The task is to find, among 13 films that contain indium, a crystal whose electron affinity is 4.020 eV within 0.050 eV. We use PBE in VASP and calculate one candidate after the other. From earlier calculations we already know the band gap of every candidate. Here they are:

| candidate | crystal structure | film | band gap (eV) |
|---|---|---|---|
| InAs(11-20) | wurtzite | 4.4 Å | 1.80 |
| In4P3N(11-20) | R3m | 8.1 Å | 0.81 |
| In4AsP2N(11-20) | R3m | 6.1 Å | 0.54 |
| AlIn2Sb3(100) | I-4m2 | 9.2 Å | 0.77 |
| In5As2P2N(11-20) | R3m | 8.3 Å | 0.72 |
| InCuO2(11-20) | P6_3/mmc | 6.7 Å | 0.29 |
| Al2GaInP4(010) | Cm | 6.0 Å | 0.60 |
| In5As2P3(100) | Imm2 | 8.6 Å | 1.04 |
| InCuSe2(110) | I-42d | 6.2 Å | 0.83 |
| AlIn2Cu3O6(100) | C2/m | 21.4 Å | 0.15 |
| Al2GaInN4(100) | I-4 | 4.6 Å | 0.54 |
| Sc3In2N5(110) | I4/mmm | 4.6 Å | 0.51 |
| Al2InSb2As(010) | Cm | 4.4 Å | 1.41 |

Earlier results tell us something useful here: among films that contain indium, the electron affinity is mostly smaller when the band gap is larger. The choice of candidates follows this trend. Our first run is for In4AsP2N(11-20), which gives 4.441 eV. The result is above the target. We therefore pick a crystal with a larger band gap, InCuSe2(110) (0.83 eV), and get 4.344 eV. From a linear estimate based on the last two runs, the target should lie at a band gap near 1.80 eV. The closest candidate left is InAs(11-20), with 1.80 eV. Its result is 3.489 eV. A linear estimate gives a band gap of about 1.20 eV for the target. The nearest remaining candidate is In5As2P3(100) (1.04 eV), which gives 4.041 eV. In5As2P3(100) meets the target with 4.041 eV, after four runs.